### The pressure at which BaSrO2 (P4/mmm) reaches a target minimum direct gap

We look for the pressure that brings the minimum direct gap of BaSrO2 (P4/mmm) to 1.946 eV within 0.020 eV, using PBEsol in Quantum ESPRESSO. The set of possible settings consists of 0, 3, 6 and 12 GPa and nothing in between.

The first run, at 0 GPa, gives 2.082 eV. The run at the extreme setting returns a value above the target. This leaves settings on one side only, and the next candidate there is 3 GPa. It yields 1.954 eV. That is close enough to the target 1.946 eV, and the search ends. It takes two runs in total.